## Finding the share of Si replaced by Sn that gives Si (I4/mmm) a wanted mean nearest-neighbour distance

At which share of Si replaced by Sn does the mean nearest-neighbour distance of Si (I4/mmm) reach 2.37 Å, within 0.02 Å? This is answered with MACE-MPA-0 calculations in MACE. The available settings are 0, 25, 50, 75 and 100 %. Runs at other values are not possible.

At 100 % the result is 2.84 Å. First run: extreme setting, value too high. Only the settings on one side remain, so 75 % comes next. Result: 2.63 Å. Drawing a straight line through the last two points puts the target near 44 %. We run at 50 %, the closest setting, and get 2.50 Å.

From the last two results, a straight line meets the target at roughly 25 %. The run at 25 %, the closest available, gives 2.44 Å. The direction was right but the step too small. A run at 0 % gives 2.36 Å. This is within the tolerance, so the search stops here. For exactly 2.37 Å, interpolation between the runs suggests a setting of about 3.1 %.